Locating the share of Cu replaced by In at which YCu (CsCl type) reaches the wanted bulk modulus

This search fixes the share of Cu replaced by In for which YCu (CsCl type) reaches a bulk modulus of 68.01 GPa, give or take 0.70 GPa. Calculations: PBEsol, VASP. The only settings we can calculate are 0, 25, 50, 75 and 100 %.

Starting point 100 %. Result: 63.83 GPa.

Since the first run already uses an extreme setting and its value is too low, the search can only move one way. 75 % is next and gives 68.09 GPa.

The value is close enough to 68.01 GPa, so the search closes after two runs.